### Dependence of the maximum zone-centre phonon frequency without LO shift of SiC (P6_3mc) on the biaxial strain in the (0001) plane

The question here is which biaxial strain in the (0001) plane gives SiC (P6_3mc) a maximum zone-centre phonon frequency without LO shift of 882.2 cm⁻¹, within 2.0 cm⁻¹. It is answered by a series of PBE calculations in Quantum ESPRESSO 7.5. Calculations are available only at the settings 0, +1.2, +2.4 and +3.6 %.

The first run, at 0 %, gives 898.2 cm⁻¹. First run: extreme setting, value too high. Only the settings on one side remain, so +2.4 % comes next. Result: 877.6 cm⁻¹. With the target between the values found at 0 % and +2.4 %, the next setting is +1.2 %, between these two. The result is 887.3 cm⁻¹. Between the neighbouring settings +1.2 % and +2.4 %, the result passes the target of 882.2 cm⁻¹, but neither setting gives a value within the tolerance. The closest result, 877.6 cm⁻¹, belongs to +2.4 %. A linear estimate between the two puts the target at about +1.8 %.

The following table summarizes every run in the order in which it was performed.

```json
[
  {"strain (%)": 0, "max. phonon at Γ, no LO shift (cm⁻¹)": 898.2},
  {"strain (%)": 2.4, "max. phonon at Γ, no LO shift (cm⁻¹)": 877.6},
  {"strain (%)": 1.2, "max. phonon at Γ, no LO shift (cm⁻¹)": 887.3}
]
```